The question is which of 11 crystals that contain oxygen has an effective electron mass of 0.481 mₑ, within 0.010 mₑ. The effective electron mass is calculated for one candidate at a time with LDA in CP2K. Before these calculations, all structures were relaxed with PBEsol. Earlier calculations provide the band gap for all candidates, listed here.

| candidate | band gap (eV) |
|---|---|
| YAlO3 (R32) | 4.1 |
| Rb3As5O9 (P31m) | 2.8 |
| RbYO2 (R-3m) | 3.4 |
| AlSbO4 (P3_121) | 2.6 |
| RbYSn2O6 (I-42m) | 1.2 |
| ZrSi2O6 (C222) | 4.9 |
| TiSnPb2O6 (Pmm2) | 1.9 |
| GeSnO4 (Pmn2_1) | 0.8 |
| Cd4SiGeO8 (P3m1) | 0.9 |
| Sc2AlInO6 (P-6m2) | 2.4 |
| YScAl2O6 (P-3m1) | 3.9 |

For crystals that contain oxygen, those whose band gap is larger have mostly had an effective electron mass that is larger as well, according to earlier results. That guides which candidate comes next. The calculation for ZrSi2O6, the first candidate, gives 0.596 mₑ. Above target. The next choice is YScAl2O6, with a smaller band gap of 3.9 eV, giving 0.432 mₑ. The last two results, on a straight line, call for a band gap near 4.2 eV. YAlO3 comes closest with 4.1 eV and gives 0.489 mₑ. This is the crystal that was looked for, so the search ends here.